Tuning the density of SrMg2N2 (P-3m1) by biaxial strain in the (0001) plane

The question here concerns SrMg2N2 (P-3m1): for what biaxial strain in the (0001) plane is its density equal to 3.828 g/cm³, within 0.007 g/cm³? I address it with PET-OMAD-S, as implemented in UPET. The available data are limited to the settings -0.8, 0, +0.8 and +1.6 %.

A first calculation at +1.6 % yields 3.742 g/cm³. The value so far is too low. Since stretching a crystal usually lowers its density, I move to +0.8 %, which gives 3.785 g/cm³. A straight line through the last two runs reaches the target at about 0.00 %. The nearest available setting is 0 %, and there I obtain 3.829 g/cm³. I thus arrive at 0 %, where the value of 3.829 g/cm³ satisfies the target of 3.828 g/cm³.